**Locating the biaxial strain in the (0001) plane that yields the required strain normal to the plane in La4Zr3O12 (R-3)**

Runs with PBEsol in VASP are used to determine the biaxial strain in the (0001) plane at which La4Zr3O12 (R-3) has a strain normal to the plane of 0.51 %, within 0.10 %. Runs can be carried out at -1, -0.5, +0.5 and +1 %, and nowhere in between.

The initial calculation, at +0.5 %, returns -0.50 %.

At this stage the result is too low. It is known that a crystal that is stretched in a plane usually gets thinner across it, so the search moved to -0.5 %, which gave 0.52 %.

This lies within the tolerance, so the search ends here.

By interpolation, a value of exactly 0.51 % corresponds to about -0.490 %.